Choosing one of the crystals of space group R3m that contain tellurium by its mean nearest-neighbour distance

In this part I wanted to find out which of 13 crystals of space group R3m that contain tellurium has a mean nearest-neighbour distance of 2.5113 Å, within 0.0200 Å. I calculated the mean nearest-neighbour distance for one candidate at a time with PBEsol in VASP.

The table below lists the mean atomic mass of each candidate, which was already known.

| candidate | mean atomic mass (u) |
|---|---|
| Cs4SnTeS3 | 97 |
| NiTe | 93 |
| ZnCd7Te4S4 | 93 |
| Cd4Hg4TeSe4S3 | 112 |
| PtPbTeSe | 152 |
| Cs2TeI3Br3 | 113 |
| GePb4Te4Se | 149 |
| InCdBiTe | 141 |
| ZnBe2Cd2Te5 | 95 |
| Ge4SnTe2S3 | 76 |
| Cd3HgTe4 | 131 |
| Cd4PbTe4Se | 125 |
| ZnNiTe2 | 95 |

Among crystals of space group R3m that contain tellurium, a higher mean atomic mass mostly goes with a larger mean nearest-neighbour distance, according to earlier results. This helped me decide which candidate to try. I started with PtPbTeSe, which gave 2.7589 Å. Since the result was above the target, I moved to a lower mean atomic mass and tried Cd3HgTe4 (131 u), which gave 2.8130 Å. The result for Cd3HgTe4 moved away from the target, against the rule of thumb, so the mean atomic mass is clearly not all that matters. I continued the search anyway. To bring the result down, I went to ZnBe2Cd2Te5, which has a lower mean atomic mass (95 u). Its result was 2.5489 Å. This was too high, so I chose a crystal with a lower mean atomic mass next: NiTe, whose mean atomic mass is 93 u. It gave 2.5048 Å. I took this crystal as the answer, having made four runs.